**Finding the biaxial strain in the (001) plane that gives Ti2Pd (I4/mmm) the wanted c-axis product of resistivity and mean free path**

The task is to find out at which biaxial strain in the (001) plane the c-axis product of resistivity and mean free path of Ti2Pd (I4/mmm) equals 12.816 ×10⁻¹⁶ Ω m², within 0.100 ×10⁻¹⁶ Ω m², using calculations with PBEsol in GPAW. We can only run the calculations at the following settings: -1.5, -0.75, 0, +0.75 and +1.5 %. Values in between are not available.

We start at +0.75 % and get 14.316 ×10⁻¹⁶ Ω m².

We are above the target, and one run is not enough to know the direction. So the next run is at +1.5 %, and it gives 14.905 ×10⁻¹⁶ Ω m².

The linear estimate from the last two runs is about −1.16 %. The closest setting we can use is −1.5 %, which gives 11.988 ×10⁻¹⁶ Ω m².

Following a straight line through the last two runs, the target should be at about −0.65 %. So we try −0.75 %, the nearest available setting, and get 12.846 ×10⁻¹⁶ Ω m².

That is close enough to the target of 12.816 ×10⁻¹⁶ Ω m², so the search stops here after four runs.